Target: a lattice parameter c of 4.15 Å within 0.01 Å for Ba3ZrTi2O9 (Pmm2). Variable: pressure. Calculations: PBE, GPAW 26.7.0. Runs can be made only at 0, 4, 8 and 16 GPa.

At 0 GPa, the first run gives 4.21 Å.

The value so far is too high. Since pressure usually shortens the lattice parameters, the next setting is 4 GPa, on the side this indicates. It gives 4.15 Å. That meets the target of 4.15 Å within the tolerance, so no further run is needed.